To find which of 11 crystals that contain gallium reaches a band gap of 1.35 eV, to within 0.08 eV, the candidates go through optB88-vdW calculations in Quantum ESPRESSO one at a time. All geometries had first been relaxed with PBEsol, a different method from the one used here. What is known in advance is the mean atomic mass of each candidate, given in the following table.

```
candidate          mean atomic mass (u)
YGaInN3 (C2/m)                    52.58
GaAl3As4 (Pmm2)                   56.29
GaN (wurtzite)                    41.87
Sc2GaN3 (P-3m1)                   33.61
AlGa2AsP2 (P3m1)                  50.55
YAlGa2N4 (P-42m)                  38.92
Ga3AlN4 (P-43m)                   36.52
GaIn3As4 (Pmm2)                   89.23
AlGa2In5P8 (Pm)                   61.77
BaHfGa2O6 (I-42m)                 55.13
Al3GaO6 (R3)                      24.67
```

Earlier results for crystals that contain gallium show that those with a higher mean atomic mass mostly have a smaller band gap. This guides the choice of the next candidate.

Calculated first, YAlGa2N4 yields a band gap of 1.55 eV. The value is above the target, so the next choice is GaN, with a higher mean atomic mass of 41.87 u, and it gives 1.94 eV. The value for GaN moves the wrong way, showing that more than mean atomic mass matters. The search carries on. Since the result is too high, the search turns to AlGa2AsP2, whose mean atomic mass is higher at 50.55 u. Its result is 1.40 eV. This is the crystal the search was looking for, found after three runs.